Matching a required density of states near the Fermi level within crystals of space group I-4m2 that contain silicon

The search covers 10 crystals of space group I-4m2 that contain silicon. Density of states near the Fermi level is calculated successively with PBE in FLEUR MaX-R8.1 until a value within 0.010 states/eV per atom of 0.472 states/eV per atom is found. Input structures: relaxed with PBEsol.

Each candidate is listed with its known mean atomic mass.

```
candidate   mean atomic mass (u)
SiSn                          73
Si4Ge2PbC3                    50
ZrVIrSi2                      78
InSi                          71
SiPb                         118
Si5Ge2C3                      32
GaSi                          49
TaSi                         105
SiGe                          50
Si3GeC2                       30
```

In earlier results for crystals of space group I-4m2 that contain silicon, mean atomic mass and density of states near the Fermi level mostly rise together: a higher mean atomic mass means a higher density of states near the Fermi level. This informs which candidate is tried. Candidate 1: Si5Ge2C3, result 0.213 states/eV per atom. Below target. A candidate with a higher mean atomic mass is taken: ZrVIrSi2, mean atomic mass = 78 u, giving 0.632 states/eV per atom. The value is too high. Si4Ge2PbC3, whose mean atomic mass is lower at 50 u, is calculated next and gives 0.116 states/eV per atom. A straight line through the last two results puts the target at a mean atomic mass of about 69 u. Of the candidates left, InSi comes nearest, at 71 u, and it gives 0.472 states/eV per atom. The result matches 0.472 states/eV per atom, so this crystal is the one sought. The search ends after four runs.